Finding the right thickness of a film with (001) faces for a chosen electron affinity in LaAs (rock salt)

The task is to find the thickness of a film with (001) faces at which LaAs (rock salt) has an electron affinity of 3.641 eV, within 0.020 eV, using r2SCAN calculations in the unnamed code. Runs are possible at 6.1, 9.2, 12.2 and 15.3 Å, and at no other settings.

The search opens at 6.1 Å, with a result of 3.375 eV. With the first run at a limit of the range and its value too low, the remaining candidates all lie on one side. Trying 9.2 Å next gives 3.638 eV. Close enough: the search is complete.